**A crystal with a chosen effective electron mass among crystals that contain carbon**

Among 10 crystals that contain carbon, we look for one with an effective electron mass of 0.38 mₑ, within 0.02 mₑ. Each candidate is calculated in turn with PBEsol in VASP 6.6.1.

For each candidate, the minimum direct gap is already known from previous calculations:

| candidate | structure | minimum direct gap (eV) |
|---|---|---|
| GeSnC14 | P-4m2 | 1.685 |
| NaPCO | R3m | 3.116 |
| Na2Mg2CS | P4mm | 0.865 |
| Al2CS | P-4m2 | 1.307 |
| Sc3C2Cl | P-3m1 | 0.381 |
| Si2SnCO8 | P3m1 | 2.671 |
| SrC2N2O2 | C2/c | 5.571 |
| BaPbC2S2N2Cl2 | Pm | 2.927 |
| BPC2 | P222_1 | 0.599 |
| ZrSi2C3 | P6_3mc | 0.595 |

For crystals that contain carbon, previous calculations show a trend: the minimum direct gap and the effective electron mass mostly rise together. A larger minimum direct gap therefore suggests a larger effective electron mass.

The first candidate is Sc3C2Cl, with an effective electron mass of 0.31 mₑ.

Too low. The next candidate should have a larger minimum direct gap, so we take BPC2 (0.599 eV). Its result is 0.38 mₑ.

This result lies within the tolerance, which identifies the crystal being searched for.